**Choosing a crystal with a set transverse speed of sound from a group of crystals of space group I4/mmm**

The task was to find which of 8 crystals of space group I4/mmm had a transverse speed of sound of 1.98 km/s, within 0.10 km/s. The transverse speed of sound was calculated with PBEsol in the unnamed code for one candidate at a time.

The known mean atomic mass of the candidates is listed in the next table.

```json
[
  {"candidate": "TiMo8", "mean atomic mass (u)": 90.6},
  {"candidate": "Ti2MoN3", "mean atomic mass (u)": 39.0},
  {"candidate": "La4InTe3", "mean atomic mass (u)": 131.7},
  {"candidate": "Zr4CN3", "mean atomic mass (u)": 52.4},
  {"candidate": "CsRbK2Nb4O12", "mean atomic mass (u)": 43.0},
  {"candidate": "Pd3Mo", "mean atomic mass (u)": 103.8},
  {"candidate": "NiCu2Pt", "mean atomic mass (u)": 95.2},
  {"candidate": "V2In", "mean atomic mass (u)": 72.2}
]
```

Earlier results showed a trend for crystals of space group I4/mmm: those with a higher mean atomic mass mostly had a lower transverse speed of sound. This guided which candidate was tried.

The search began with CsRbK2Nb4O12. Its transverse speed of sound came out as 4.66 km/s.

This was too high, so a crystal with a higher mean atomic mass was chosen next: La4InTe3, whose mean atomic mass was 131.7 u. It gave 2.03 km/s.

This identified the crystal that had been sought, so no more candidates were checked.